# How the strain along [001] under uniaxial stress changes the density of TaNO (C2/m)

Which strain along [001] under uniaxial stress gives TaNO (C2/m) a density of 8.377 g/cm³? We accept any result within 0.005 g/cm³. To find out, we run MACE-MPA-0 calculations in MACE. Keep in mind that only a few settings are available. They are -1.6, -0.8, 0, +0.8 and +1.6 %.

We begin at −0.8 %. The first run gives 8.446 g/cm³. The current value is too high. Here the physics helps, since stretching a crystal usually lowers its density. The next setting is therefore +0.8 %. It gives 8.400 g/cm³. A linear estimate from the last two runs points to about +1.60 %. We cannot use that exact value. The closest setting is +1.6 %, and it gives 8.378 g/cm³. We have hit the target within the tolerance. The search is over.